### Finding the strain along [001] under uniaxial stress that gives SrSi6N8 (Imm2) the wanted effective electron mass

At which strain along [001] under uniaxial stress does the effective electron mass of SrSi6N8 (Imm2) reach 1.797 mₑ, within 0.008 mₑ? To answer this, we ran PBEsol calculations in VASP. The available runs cover -4.5, -3, -1.5 and 0 %, and nothing in between or beyond.

We start at 0 %, which gives 1.585 mₑ. At the end of the range, the first run gave a value that is too low. That leaves settings on one side only. Next is -1.5 %, which gives 1.792 mₑ. It is within the tolerance, so the search is done after two runs.